The aim is to find, by calculation with r2SCAN in VASP 6.6.1, the pressure for which the lattice parameter a of BaIBr (half-Heusler) equals 8.0918 Å within 0.0300 Å. Calculations are available at 0, 2, 4 and 8 GPa and at no other settings.

The first run, at 8 GPa, gives 7.5269 Å. So far the result is too low. It is known that pressure usually shortens the lattice parameters, and this points the search toward 4 GPa. The value there is 7.7397 Å.

That step was in the right direction, though too short. Going on to 0 GPa gives 8.0780 Å. The run at 0 GPa gives 8.0780 Å, which meets the target. In all, three runs were needed.